Crystals that contain aluminium with a given quasiparticle mass enhancement

The search seeks, among 14 crystals that contain aluminium, one with a quasiparticle mass enhancement of 1.04 to within 0.03, calculating each candidate in turn with PBEsol+DMFT in w2dynamics. The calculations use structures relaxed earlier with r2SCAN. DMFT describes the paramagnet at 600 K.

From earlier calculations, the candidates have the following maximum lasting d-shell moments.

| candidate | max. lasting moment of a d shell (μB) |
|---|---|
| AlCoGe (half-Heusler) | 0.1 |
| Ti3AlC2 (P6_3/mmc) | 0.1 |
| Al2Ni2Cu3Pt3 (Pm) | 0.4 |
| Nb6AlGa (Pm-3) | 0.2 |
| Al5Ru (I4/mcm) | 0.1 |
| AlNiCu2 (P4/mmm) | 0.1 |
| Al3Rh2 (P-3m1) | 0.0 |
| AlNi4 (I4/m) | 0.2 |
| Al7Co5Pt2 (P2/m) | 0.4 |
| Sc2Al4FeGe2 (I4/mmm) | 0.2 |
| Nb3Al2Mo3 (R32) | 0.1 |
| TiAlMo2C2 (P6_3/mmc) | 0.1 |
| Al2Ni (P2_1/m) | 0.0 |
| Al8Co (I4/mmm) | 0.2 |

Candidates are selected according to a trend among crystals that contain aluminium: earlier results show that a larger maximum lasting d-shell moment mostly goes with a larger quasiparticle mass enhancement. AlCoGe is taken first and gives 1.24. Too high, so the search turns to a smaller maximum lasting d-shell moment, choosing Al3Rh2 (0.0 μB), which gives 1.04. This meets the target of 1.04 within the tolerance, so the crystal is the one looked for.